Goal of this search: a mean nearest-neighbour distance of 2.593 Å for NiHg4 (Im-3m), with a tolerance of 0.003 Å. The setting varied is pressure. Calculations use r2SCAN in VASP. Only a limited set of settings is available. It consists of 0, 1.5, 3, 4.5 and 6 GPa.

The first run, at 0 GPa, gives 2.641 Å. Here the result is too high. It is known that pressure usually brings the atoms closer together. Following this, we try 1.5 GPa. It yields 2.622 Å. Still short of the target. Going further, to 3 GPa, gives 2.606 Å. A straight line through the last two runs reaches the target near 4.2 GPa. The closest available setting is 4.5 GPa. It gives 2.591 Å. The result matches 2.593 Å within the tolerance. We stop here.